Which of 11 crystals that contain oxygen has a band gap of 3.96 eV, within 0.20 eV? We calculate the band gap candidate by candidate with PBE in VASP.

For each candidate, the formation energy is known from earlier calculations. The table lists these values.

| candidate | formation energy (eV/atom) |
|---|---|
| MgTiB2O6 (R-3) | −2.693 |
| YNbO4 (Imm2) | −3.091 |
| TiV2WO8 (P2/m) | −2.426 |
| W4BO (I-4m2) | −0.100 |
| LuY3O6 (R3) | −3.588 |
| GePbO4 (Cmmm) | −1.129 |
| Ca2Zn2CdO5 (R3m) | −1.834 |
| Zn3P2O8 (C2/c) | −1.953 |
| In2CO (P3m1) | −0.083 |
| MgZnO2 (Pmmn) | −2.015 |
| K4Bi2O5 (Amm2) | −1.284 |

Among crystals that contain oxygen, a higher formation energy has mostly gone together with a smaller band gap in earlier results, and the search makes use of this. We start with TiV2WO8. The calculation gives 0.00 eV. To raise the result, we pick LuY3O6, whose formation energy is lower at −3.588 eV/atom. The calculation gives 4.43 eV. A straight line through the last two results puts the target at a formation energy of about −3.465 eV/atom. Among the remaining candidates YNbO4 comes nearest (−3.091 eV/atom), and it gives 3.85 eV. The value meets the target of 3.96 eV within the tolerance, so this crystal is the one we want.